The question addressed here is what biaxial strain in the (001) plane gives NbAl3 (I4/mmm) a maximum zone-centre phonon frequency without LO shift of 338 cm⁻¹, within 2 cm⁻¹. It is answered by a sequence of PBEsol calculations in Quantum ESPRESSO 7.5. Calculations are available only at the following settings: 0, +0.75, +1.5 and +2.25 %.

The initial setting is 0 %, and the corresponding result is 359 cm⁻¹.

At the extreme setting used first, the value was too high. This leaves only the settings on one side to be tried. The run at +1.5 % gives 337 cm⁻¹. This value meets the target of 338 cm⁻¹ within the tolerance, which concludes the search.